The question is which of 11 crystals of space group P3m1 reaches a Fermi velocity of 4.100 ×10⁵ m/s, within 0.200 ×10⁵ m/s. Candidates are calculated one after another using TPSS in VASP 6.6.1. Before these runs, all structures were relaxed using PBEsol. The mean atomic mass is already known for every candidate and is listed below.

| candidate | mean atomic mass (u) |
|---|---|
| TiNbCN | 41.7 |
| HfTiCN | 63.1 |
| Hg2AsF | 123.8 |
| TiTaCN | 63.7 |
| Hg2AsCl | 127.9 |
| Hg2AsBr | 139.0 |
| HfMoCN | 75.1 |
| TiVCN | 31.2 |
| CuSbSe2 | 85.8 |
| Hg2AsI | 150.8 |
| Mn2SeS | 55.2 |

Among crystals of space group P3m1, a higher mean atomic mass has mostly gone with a higher Fermi velocity in earlier results, so that guides which candidate to try.

Starting with Hg2AsI: 6.764 ×10⁵ m/s. That is too high, so the next candidate should have a lower mean atomic mass: HfMoCN, with 75.1 u, which gives 3.932 ×10⁵ m/s. That matches the target of 4.100 ×10⁵ m/s within the tolerance. Search done after two runs.